This entry seeks the share of Co replaced by Ru at which LuCo3B2 (P6/mmm) has a mean nearest-neighbour distance of 2.1822 Å. A deviation of 0.0020 Å is accepted. The runs use PBEsol in VASP. Runs are available only at the following settings: 0, 16.7, 50, 83.3 and 100 %.

Run one is at 83.3 %. It gives 2.2672 Å. The value is too high. One run gives no direction. The second run, at 100 %, yields 2.3024 Å. A straight line through the two latest points reaches the target at roughly 43 %. The setting 50 % comes closest. The run there gives 2.2261 Å. A linear estimate from the last two runs puts the target near 21 %. The run is made at 16.7 %, the closest setting. The result is 2.1869 Å. The last step fell short. Going on to 0 % gives 2.1808 Å. The tolerance is met. The search is complete after five runs.